Locating the strain along [001] under uniaxial stress at which MnFeNi6 (P4/mmm) reaches a target density

The target is a density of 9.275 g/cm³ for MnFeNi6 (P4/mmm), with a tolerance of 0.004 g/cm³. We vary the strain along [001] under uniaxial stress and calculate each setting with LDA in VASP 6.6.1. For this question the available settings are 0, +1, +2 and +3 %. Intermediate values cannot be run.

A first run at +2 % yields 9.244 g/cm³. The result so far is too low, and stretching a crystal usually lowers its density. On that basis the search continues with +1 %, which returns 9.273 g/cm³. The result lies within the tolerance, which completes the search after two runs.